Using VASP with r2SCAN, the formation energy is calculated for one candidate at a time, to find which of 11 crystals that contain gallium has a value of -1.73 eV/atom, within 0.03 eV/atom.

For each candidate, the volume per atom has been calculated before, and the values are given in the table below.

| candidate | structure | volume per atom (Å³) |
|---|---|---|
| GaAlSb2 | R3m | 29.225 |
| AlGa2Ag3O6 | C2/m | 11.680 |
| Al2Ga3In4BSb10 | C2 | 30.154 |
| Ga2SeS2 | Imm2 | 22.875 |
| GaSb | R-3m | 29.127 |
| Ga3Sb2As | I-4m2 | 26.746 |
| Al3GaSb3As | Amm2 | 27.774 |
| GaIn4N5 | R3m | 14.813 |
| Ga4TeSeS2 | Fmm2 | 24.628 |
| Ga2PN | P-3m1 | 13.038 |
| ScGa3N4 | Pm | 12.181 |

The choice of candidates was guided by a trend seen in earlier results for crystals that contain gallium: those with a larger volume per atom mostly have a higher formation energy. The search starts with GaSb, which gives -0.15 eV/atom. The value is too high. The next choice is therefore ScGa3N4, which has a smaller volume per atom of 12.181 Å³, and its result is -0.94 eV/atom. Since the result is above the target, a crystal with a smaller volume per atom is chosen next. This is AlGa2Ag3O6, whose volume per atom is 11.680 Å³, and it gives -1.71 eV/atom. This is within the tolerance of the target, so this crystal is the one that was looked for.